The ionisation energy of films with (110) faces and the choice of a crystal

An ionisation energy of 5.09 eV, within 0.09 eV, is sought among 11 films with (110) faces, calculating the candidates one by one with PBEsol+D3 in SIESTA. The following table gives, for each candidate, the mean nearest-neighbour distance obtained in earlier calculations.

```
candidate      crystal structure    film  mean nearest-neighbour distance (Å)
Zn2CdO3(110)              Cmc2_1  10.1 Å                                 1.97
ZnS(110)             zinc blende   3.9 Å                                 2.26
GaCuSe2(110)               I-42d   4.0 Å                                 2.37
AlAs(110)            zinc blende  22.3 Å                                 2.45
ZnO(110)             zinc blende   9.7 Å                                 1.92
CdTe(110)            zinc blende   4.6 Å                                 2.76
RbCl(110)              CsCl type   8.2 Å                                 3.34
In2Ge2O7(110)               C2/m  10.6 Å                                 1.85
RbI(110)               CsCl type  12.3 Å                                 3.75
Sn2IF3(110)                 Cmcm  12.2 Å                                 2.38
ZnF2(110)                 rutile  13.6 Å                                 1.98
```

Since earlier results for films with (110) faces mostly pair a larger mean nearest-neighbour distance with a lower ionisation energy, the search is steered accordingly.

Starting with ZnO(110), the result is 5.89 eV. Since the result lies above the target, the next candidate should have a larger mean nearest-neighbour distance. The choice is Sn2IF3(110) (2.38 Å), giving 5.38 eV. Drawn through the last two results, a straight line meets the target at a mean nearest-neighbour distance of about 2.64 Å. Nearest among those left is CdTe(110), at 2.76 Å. It yields 5.36 eV. Too high. Moving to a larger mean nearest-neighbour distance, the next candidate is RbCl(110) (3.34 Å), which gives 5.08 eV. The crystal sought is thus found, its value meeting the target of 5.09 eV within the tolerance.